This entry searches for the strain along [110] under uniaxial stress at which the volume per atom of BaIn2AgIr (I4mm) is 25.08 Å³, allowing 0.01 Å³. PET-MAD-S 1.6 calculations in UPET supply the values. Runs are possible only at the following settings: -1, -0.5, 0, +0.5 and +1 %.

The first run, at 0 %, gives 25.11 Å³. So far the result is too high. It is known that stretching a crystal usually gives it more volume. That points to -1 % as the next setting, and it gives 25.04 Å³. From the last two runs, a linear estimate gives -0.43 %. The closest setting available is -0.5 %, and it gives 25.08 Å³. The result is within the tolerance, so no further runs are needed. The search took three runs in total.